## The biaxial strain in the (001) plane at which CaMgSi2O6 (C2/c) attains a given minimum direct gap

The biaxial strain in the (001) plane is sought at which CaMgSi2O6 (C2/c) has a minimum direct gap of 6.235 eV, within 0.020 eV, using calculations with r2SCAN in VASP. Before these calculations, the structures were relaxed with LDA. Runs could be performed at -2, -1, 0, +1 and +2 % and at no other settings.

At 0 %, the first run yields 6.133 eV.

This is too low, and a single run does not show which way to go, so a second run is made at -1 %. It gives 6.230 eV. This is close enough to the target, and two runs suffice.